For SiGe (zinc blende), the strain along [110] under uniaxial stress is sought at which the minimum direct gap equals 2.393 eV within a tolerance of 0.020 eV. The calculations are done with DD-r2SCANH in VASP. The crystal structures had been relaxed with HSE06 before these calculations. A run may be performed at each of the settings 0, +0.75, +1.5 and +2.25 %, but at no other setting.

The initial calculation at 0 % yields 2.494 eV.

The first run, at the extreme setting, gave a value that was too high, which leaves only one direction open. The run at +0.75 % comes next and yields 2.399 eV.

This lies within the tolerance of the target value, and no further runs are needed.